Which of 14 crystals that contain zirconium has an effective hole mass of 0.523 mₑ, give or take 0.100 mₑ? To answer this, we calculate the effective hole mass of one candidate after another, using PBEsol in VASP 6.6.1. Before starting, we gather the band gap of each candidate from earlier calculations in the following table.

\begin{tabular}{lrr}
\hline
candidate & structure & band gap (eV) \\
\hline
ZrHfGeSnO8 & Pmmm & 1.3 \\
ZrHgS3 & R-3c & 0.6 \\
La4ZrHf2O12 & R-3 & 4.1 \\
Zr2HfTiO8 & Cm & 2.9 \\
KScZr2O6 & Amm2 & 3.4 \\
Zr2SiGeO8 & I-4m2 & 4.7 \\
ZrHfCd2O6 & R3 & 2.5 \\
Zr3HfPt4Ge4 & P-43m & 1.2 \\
BaZr2O5 & C2/m & 3.1 \\
Zr4TiO10 & I4/mmm & 1.5 \\
ZrSnO3 & R3m & 2.7 \\
ZrHfSN2 & Cm & 0.9 \\
Zr2HfGeS8 & C222 & 0.4 \\
KScZr2O6 & I-42m & 3.1 \\
\hline
\end{tabular}

Among crystals that contain zirconium, earlier results show that the effective hole mass is mostly larger when the band gap is larger, which gives us a sensible order in which to test the candidates. As a first candidate we take ZrSnO3, which gives 0.882 mₑ. Since we are above the target, the next candidate should have a smaller band gap. We choose ZrHfCd2O6, whose band gap is 2.5 eV, and get 2.191 mₑ. The result for ZrHfCd2O6 moved away from the target, against the rule of thumb, so the band gap is not all that counts. We continue the search. Because the value is above the target, we look for a smaller band gap and take ZrHgS3 (0.6 eV). Its result is 0.427 mₑ. That makes this crystal the one sought, and no further candidates need to be checked.